Calculations with WC in FLEUR are used to find the biaxial strain in the (0001) plane at which GaN (wurtzite) has a minimum direct gap of 1.71 eV, to within 0.01 eV. The geometries were taken from an earlier relaxation with PBEsol. No settings other than -1.5, -0.75, 0, +0.75 and +1.5 % were considered in the runs.

A first run at 0 % gives 1.87 eV. Too high a value is obtained, so a second run is made at −0.75 % to establish the direction. The result is 1.91 eV. The change moved the value away from the target. A run on the other side, at +0.75 %, gives 1.81 eV. From the last two runs, a straight line suggests about +2.25 %. The closest setting available is +1.5 %, which yields 1.71 eV. With this, the tolerance is satisfied. In total, four runs were made.